**A crystal with the wanted bulk modulus among crystals of space group Pbcn**

Using MACE with MACE-MPA-0, candidates among 9 crystals of space group Pbcn are calculated one by one until one has a bulk modulus of 143.83 GPa, within 5.00 GPa.

The table below gives the mean nearest-neighbour distance of the candidates as found in earlier calculations.

```json
[
  {"candidate": "NbAlO4", "mean nearest-neighbour distance (Å)": 1.905},
  {"candidate": "Al2O3", "mean nearest-neighbour distance (Å)": 1.874},
  {"candidate": "Ga2O3", "mean nearest-neighbour distance (Å)": 1.960},
  {"candidate": "SnO2", "mean nearest-neighbour distance (Å)": 2.063},
  {"candidate": "Y2S3", "mean nearest-neighbour distance (Å)": 2.712},
  {"candidate": "ScTaO4", "mean nearest-neighbour distance (Å)": 1.982},
  {"candidate": "Sc2O3", "mean nearest-neighbour distance (Å)": 2.080},
  {"candidate": "In2O3", "mean nearest-neighbour distance (Å)": 2.169},
  {"candidate": "ZnTe2O5", "mean nearest-neighbour distance (Å)": 1.940}
]
```

Choice of candidate uses a trend from earlier results: among crystals of space group Pbcn, those with a larger mean nearest-neighbour distance mostly have a lower bulk modulus.

First candidate: ScTaO4, with a bulk modulus of 193.63 GPa. Since the value is too high, a crystal with a larger mean nearest-neighbour distance is chosen next. This is In2O3, with 2.169 Å, and it gives 156.10 GPa. To bring the value down, Y2S3 is chosen (mean nearest-neighbour distance 2.712 Å, larger). Result: 70.83 GPa. Search ends without a match. From the results so far and the rule guiding the search, the wanted crystal should have a mean nearest-neighbour distance between 2.169 Å and 2.712 Å, but none of the untried candidates falls in that range. Closest result: In2O3, with 156.10 GPa. Total: three runs.